# Selecting one of the lanthanum-doped crystals that contain oxygen by change in volume per atom

Among 10 lanthanum-doped crystals that contain oxygen, one is sought whose change in volume per atom equals 4.815 % to within 0.200 %. Calculations with HSE06 in the unnamed plane-wave code are made for a single candidate at a time. Earlier calculations give the following values of distance to the site's neighbours for the candidates.

\begin{tabular}{lrrr}
\hline
candidate & crystal structure & defect & mean distance to neighbours (Å) \\
\hline
Sc2O3 & C2/m & La-doped, cell of 30 atoms & 2.38 \\
Ba2Nb5O9 & P4/mmm & La-doped, cell of 32 atoms & 2.85 \\
SrTiO3 & I4/mcm & La-doped, cell of 40 atoms & 2.71 \\
HfNb3O6 & R-3 & La-doped, cell of 40 atoms & 2.33 \\
Ba6NO3F2 & C2/m & La-doped, cell of 36 atoms & 2.58 \\
SrSc2O4 & Cmcm & La-doped, cell of 42 atoms & 2.47 \\
ScNbO4 & P2/c & La-doped, cell of 24 atoms & 2.38 \\
Sr2GeO4 & Ama2 & La-doped, cell of 28 atoms & 2.27 \\
LiNbO3 & R3c & La-doped, cell of 40 atoms & 2.34 \\
Y3TaO7 & Cmcm & La-doped, cell of 44 atoms & 2.54 \\
\hline
\end{tabular}

In earlier work on lanthanum-doped crystals that contain oxygen, those with a larger distance to the site's neighbours were mostly found to have a smaller change in volume per atom. Candidates are picked with this in mind. A first calculation, for La-doped SrTiO3, returns 0.216 %. With the value below the target, a candidate with a smaller distance to the site's neighbours is needed, and La-doped LiNbO3 (2.34 Å) gives 4.849 %. With this the search is complete after two runs: this is the crystal required.